Here are 14 crystals of space group R3m that contain phosphorus. We want one whose elastic constant C33 comes to 98.53 GPa, within 4.00 GPa. Candidates are calculated one after another with MACE-MPA-0 in MACE 0.3.16.

The following table shows the volume per atom of each candidate. These values come from earlier calculations.

```
candidate     volume per atom (Å³)
Ga5As4P                       23.1
Al7As3P4                      21.8
Ga5AsP4                       21.4
K4ZnAsP                       35.7
NaScPBr                       24.2
In2AsP                        28.1
LaLuBiP                       28.4
AlGa6As3P4                    22.0
In5Sb3AsP                     32.8
Al4Ga4As3PN4                  16.5
Ga2AsP                        22.2
In2SbP                        31.2
Al2AsP                        21.9
In5AsP4                       27.3
```

The choice of candidates draws on a trend seen in crystals of space group R3m that contain phosphorus. There, a larger volume per atom mostly goes with a lower elastic constant C33.

1. Starting with K4ZnAsP, we get 34.03 GPa.
2. That is too low, so the next candidate should have a smaller volume per atom. The choice is LaLuBiP, whose volume per atom is 28.4 Å³. It gives 96.01 GPa.

That makes this crystal the answer. It took two runs to find it.